Target: a band gap of 1.83 eV within 0.10 eV, among 11 crystals that contain gallium. Each candidate is calculated in turn with PBE in Quantum ESPRESSO 7.5. Geometries come from a relaxation with PBEsol.

Each candidate with its mean atomic mass, known beforehand:

```
candidate     structure  mean atomic mass (u)
ScGa2N3              Cm                    38
SrGa4            I4/mmm                    73
Ga3InB2N6          P3m1                    36
Al4GaInN6            Cm                    31
Ga4In3Sb7           R3m                   105
GaInO3              R3c                    47
Al2GaInSb4           Pm                    91
Sr2TaGaO6         Fm-3m                    52
GaAlAs2             R3m                    62
AlGaIn2Sb3As       Amm2                    96
Al2GaInSe6           R3                    71
```

The search is guided by earlier results for crystals that contain gallium: where the mean atomic mass is higher, the band gap is mostly smaller.

Al4GaInN6 first. Its band gap comes out as 2.45 eV. The result is too high, which points to a higher mean atomic mass. The next candidate is therefore GaInO3, with a mean atomic mass of 47 u, and it gives 1.78 eV. This crystal is the one looked for, and the search ends here.